**An ionisation energy to order: choosing from sheets that contain gallium**

Using HSE06@PBE in GPAW, I searched 13 sheets that contain gallium for an ionisation energy of 6.15 eV, within 0.06 eV, one calculation at a time. I used crystal structures that had already been relaxed with PBE+D3(BJ).

I started from earlier calculations, which provide the band gap of every candidate, as listed below.

```
candidate                              form  band gap (eV)
LiGaCl4                            3 layers            4.6
Ga3In3Te2Se4                   single layer            2.2
AlGaIn2Se6                     single layer            1.9
GaAgBr4                        single layer            2.6
Li3AlGa2S6                         3 layers            3.1
GaIn3Se3S                          2 layers            1.7
GaSe                turned 180°, Se over Se            2.5
GaS                     parallel, S over Ga            2.8
GaInSeS       turned 180°, Se over a hollow            1.9
GaTe                turned 180°, Te over Ga            1.3
GaTeCl                         single layer            3.1
Ga3SeS2                            2 layers            2.6
Ga3Se2S                        single layer            3.0
```

To pick the next candidate, I leaned on a pattern seen in earlier results for sheets that contain gallium: where the band gap is larger, the ionisation energy is mostly higher as well.

1. I began with LiGaCl4 and got 8.76 eV.
2. The result is above the target, so I picked Ga3In3Te2Se4, whose band gap is smaller at 2.2 eV. It gives 5.95 eV.
3. By a straight line through the last two points, the target should lie at a band gap near 2.4 eV. I chose GaSe (2.5 eV) and got 6.04 eV.
4. That is too low, so next comes a crystal with a larger band gap: Ga3SeS2, with 2.6 eV. It gives 6.18 eV.

This crystal fits the target of 6.15 eV, and I stopped there after four runs.